Identification of a crystal with the required transverse speed of sound among crystals of three elements

Sought is the crystal among 11 crystals of three elements with a transverse speed of sound of 1.928 km/s, within 0.100 km/s. The transverse speed of sound is calculated one candidate at a time with PET-OMat-S in UPET.

From previous calculations, the mean nearest-neighbour distance is available for each candidate. These values are given below.

| candidate | mean nearest-neighbour distance (Å) |
|---|---|
| Hf2GeSn (R3m) | 2.7765 |
| Ti4Pd7Ge6 (Im-3m) | 2.6241 |
| KLi2Sb (Heusler) | 3.1242 |
| Co3Pd3Pt2 (P4mm) | 2.5959 |
| ScAuSn (half-Heusler) | 2.8192 |
| Ta3Mn3Al2 (R3m) | 2.5803 |
| Sc2GaN3 (I4/mmm) | 2.1652 |
| Ru3WGe4 (R3) | 2.4574 |
| NbAlC2 (P4/mmm) | 2.1995 |
| TiIrSi2 (Pmc2_1) | 2.4119 |
| ZrTiAl6 (P4/nmm) | 2.7900 |

Earlier results for crystals of three elements show that those with a larger mean nearest-neighbour distance mostly have a lower transverse speed of sound. This is used to guide the choice of candidates.

First, Sc2GaN3 is calculated. Its transverse speed of sound is 5.077 km/s.

The result is too high. ScAuSn, whose mean nearest-neighbour distance is larger at 2.8192 Å, follows and gives 2.139 km/s.

This is too high, so a crystal with a larger mean nearest-neighbour distance is taken next: KLi2Sb, with 3.1242 Å. It gives 1.996 km/s.

This crystal is therefore the one that was sought, and the search ends.